The question was what biaxial strain in the (0001) plane brings the minimum direct gap of BN (P6_3/mmc) to 3.60 eV, give or take 0.02 eV. I searched for the answer with rVV10 in the unnamed plane-wave code. Runs are possible only at -2.4, -1.2, 0, +1.2 and +2.4 %.

At +1.2 %, the first result was 3.51 eV.

Since the value was too low and one run says nothing about the direction, I checked 0 % too and found 3.60 eV. That falls within the tolerance, so I did not need further runs. It took two runs in all.